**Tuning YSb (rock salt) to a set lattice parameter a through the pressure**

This entry searches for the pressure at which YSb (rock salt) has a lattice parameter a of 6.16 Å, within 0.01 Å. All runs use r2SCAN in GPAW. Runs are available only at 0, 1.5, 3 and 4.5 GPa.

The search starts at 0 GPa. The result is 6.20 Å. The value so far is too high. Since pressure usually shortens the lattice parameters, the next setting is 3 GPa. It gives 6.11 Å.

A straight line through the last two runs reaches the target at about 1.3 GPa. The nearest setting available is 1.5 GPa. It gives 6.16 Å. This is within the tolerance. The search ends.

Runs, in the order made:

| pressure (GPa) | a (Å) |
|---|---|
| 0 | 6.20 |
| 3 | 6.11 |
| 1.5 | 6.16 |